We searched for the biaxial strain in the (110) plane at which InP (zinc blende) had a mean nearest-neighbour distance of 2.570 Å, allowing a deviation of 0.002 Å. All runs used HSE06 in the unnamed code. We restricted ourselves to -2, -1, 0, +1 and +2 %, because no calculations could be carried out at any other setting.

As a starting point we chose 0 %. The result was 2.555 Å. We were too low at this stage. Since stretching a crystal usually moves its atoms apart, we moved to +1 %, on the side that should correct this. That run gave 2.562 Å. A linear estimate from the last two runs put the target near +2.1 %. We used +2 %, the closest setting we could take, and obtained 2.569 Å. This met the target of 2.570 Å within the tolerance, so we stopped.